The question was which of 12 crystals that contain potassium has a mean nearest-neighbour distance of 2.36 Å, within 0.05 Å. I calculated the mean nearest-neighbour distance one candidate at a time with PBEsol in VASP. Each candidate's mean atomic mass was known in advance:

| candidate | mean atomic mass (u) |
|---|---|
| KBeSb (P6_3/mmc) | 56.62 |
| Cs3KAg4F12 (P422) | 54.86 |
| KZr2AlO6 (Fm-3m) | 34.45 |
| KBaF3 (cubic perovskite) | 46.68 |
| KN3 (P4/mmm) | 20.28 |
| K3TaO8 (I-42m) | 35.52 |
| RbKSn2O3 (R-3m) | 58.57 |
| K4AgAuSb2 (C2/m) | 88.09 |
| KIn3Sb2Te2 (P-4m2) | 110.28 |
| Rb2KVF6 (Fm-3m) | 37.50 |
| K6NbAsSe8 (R3) | 64.64 |
| KPbCl3 (cubic perovskite) | 70.53 |

Earlier results for crystals that contain potassium show that those with a higher mean atomic mass mostly have a larger mean nearest-neighbour distance as well, so I used that to guide the choice.

K3TaO8 came first and gave 1.84 Å. Too low, so I picked K6NbAsSe8, whose mean atomic mass of 64.64 u is higher. Its result was 2.70 Å. The last two results, joined by a straight line, point to a mean atomic mass of about 53.13 u. Among those left, Cs3KAg4F12 is closest with 54.86 u. Its result was 2.31 Å. Since this is within the tolerance, this crystal is the answer, found after three runs.